Ga2TeSe (P-6m2): density against share of Ga replaced by Al

At what share of Ga replaced by Al does the density of Ga2TeSe (P-6m2) equal 5.0 g/cm³ to within 0.1 g/cm³? This is determined by PET-OMat-S+D3(BJ) calculations in UPET. Runs can be performed at 0, 25, 50, 75 and 100 %, and at no other setting.

Run 1: at 50 %, result 4.6 g/cm³.

Too low. With one point the direction is undetermined, so the next run is at 0 %: 5.3 g/cm³.

The linear estimate based on the last two runs is 21 %. At 25 %, the nearest setting available, the result is 5.0 g/cm³.

The result lies within the tolerance, so the search ends here.